## Which of the films that contain oxygen has the wanted electron affinity

Which of 10 films that contain oxygen has an electron affinity of 4.075 eV, within 0.100 eV? The electron affinity is calculated for one candidate at a time, with PBEsol in GPAW.

We start from earlier calculations. They give the following band gap for the candidates.

| candidate | crystal structure | film | band gap (eV) |
|---|---|---|---|
| AlCoO3(0001) | R-3 | 12.9 Å | 0.77 |
| YClO(100) | P4/nmm | 3.9 Å | 5.12 |
| AlInO3(100) | C2/m | 12.6 Å | 2.53 |
| ScTaO4(110) | I4_1md | 9.5 Å | 3.67 |
| ScInO3(0001) | R-3 | 14.4 Å | 2.96 |
| Si5Se2O8(0001) | – | 9 Å, Se at the surface | 2.38 |
| Al2O3(0001) | – | 11 Å, Al at the surface | 4.89 |
| Sr2PdO3(001) | Immm | 6.4 Å | 0.23 |
| Ti3Zn2O8(0001) | R-3m | 9.4 Å | 2.51 |
| GeSnO4(010) | P2_1/c | 9.3 Å | 1.73 |

We can use a trend here. Earlier results for films that contain oxygen show that the electron affinity is mostly smaller where the band gap is larger. This points to the next candidate. The search begins with AlCoO3(0001). It gives 5.030 eV. Above target, so the search turns to a larger band gap. GeSnO4(010) has 1.73 eV and gives 6.361 eV. For GeSnO4(010), the value went the wrong way. So band gap alone does not decide the result. We continue. With the value too high, a candidate with a larger band gap follows. Al2O3(0001), whose band gap is 4.89 eV, gives 1.743 eV. A straight line through the last two results puts the target at a band gap of about 3.29 eV. Of those left, ScInO3(0001) comes nearest, at 2.96 eV. It gives 3.323 eV. The linear estimate is a band gap of about 2.04 eV. Nearest among the rest is Si5Se2O8(0001), with 2.38 eV. Its result is 4.088 eV. The result matches 4.075 eV within the tolerance. The search among the crystals stops here.